The question here is at which share of Ge replaced by C the entropy at 298 K of Ge (diamond) reaches 3.8 J/(K·mol of atoms), within 0.6 J/(K·mol of atoms). I answered it with PET-OMAD-S calculations in UPET 0.3.1. I should say that runs are possible at 0, 37.5, 50, 87.5 and 100 % and at nothing in between.

The first setting tried was 87.5 %, and it gave 5.7 J/(K·mol of atoms). This is above the target, but a single run doesn't show which way to move. A second run at 37.5 % gave 19.5 J/(K·mol of atoms).

Drawing a straight line through the last two results puts the target at roughly 94 %. The closest setting I could use was 100 %, and it gave 2.5 J/(K·mol of atoms). 87.5 % and 100 % are neighbouring settings, and the target of 3.8 J/(K·mol of atoms) lies between their results, but neither comes within the tolerance. The closer of the two is 100 %, at 2.5 J/(K·mol of atoms). A straight line between the two results would reach 3.8 J/(K·mol of atoms) at about 95 %.